For Ca4Bi2O (I4/mmm), where does the band gap hit 1.96 eV, to within 0.02 eV, as we vary the share of Bi replaced by As? We find out with HSE06 in VASP 6.6.1. All crystal structures had been relaxed with r2SCAN before these calculations were run. Now, runs can be done at 0, 25, 50, 75 and 100 %, but not at any other setting.

Our opening run at 25 % yields 1.64 eV. That is too low, and from a single run we can't tell which way to move, so the second run goes at 75 %. It gives 1.89 eV. Following a straight line through the last two results lands us near 89 %. Running at the closest setting, 100 %, we get 1.97 eV. This lands close enough to 1.96 eV, so we are done after three runs.